This section finds the biaxial strain in the (001) plane that gives PtS (P4_2/mmc) a density of 10.660 g/cm³. The tolerance is 0.020 g/cm³. PBEsol calculations in VASP are used. Runs are possible only at -3, -2, -1 and 0 %.

The search begins at 0 %, which gives 10.305 g/cm³. The current result is too low. It is known that stretching a crystal usually lowers its density. This points to -1 %, which gives 10.424 g/cm³. A linear estimate from the last two runs puts the target near -3.0 %. We run at -3 %, the closest setting, and get 10.667 g/cm³. The result meets the target of 10.660 g/cm³ within the tolerance. The search ends after three runs.